This search runs through 12 crystals of three elements, one calculation at a time, until one has a band gap of 0.831 eV, within 0.100 eV. All calculations use HSE06+D3(BJ) in the unnamed plane-wave code. Before these calculations, each structure was relaxed with another method, r2SCAN+D3(BJ). The mean atomic mass needs no new calculation, since it is known for every candidate. Here it is.

| candidate | mean atomic mass (u) |
|---|---|
| H2Se6C7 (P-1) | 37.33 |
| TiNbSe (P4/nmm) | 73.25 |
| Pd4SeS7 (P3m1) | 60.76 |
| Ge3As2P (C2/m) | 66.45 |
| Nb3ReSe8 (Cm) | 91.39 |
| VClO (Pmmn) | 34.13 |
| H8C16S3 (P2_12_12_1) | 10.98 |
| Bi2SeO5 (Aem2) | 72.12 |
| Pd4Se7S (P3m1) | 84.21 |
| ZrSeS (P6_3mc) | 67.42 |
| H8Se3C16 (P2_12_12_1) | 16.19 |
| HfTiS4 (P-3m1) | 59.10 |

The choice of candidates is guided by what earlier results show for crystals of three elements: a higher mean atomic mass usually comes with a smaller band gap.

First in line is H8Se3C16, with a result of 3.309 eV.

The result is above the target. Turning to a crystal with a higher mean atomic mass, we pick HfTiS4 (59.10 u) and get 0.886 eV.

With this, the target of 0.831 eV is met within the tolerance, and the search among the crystals is over.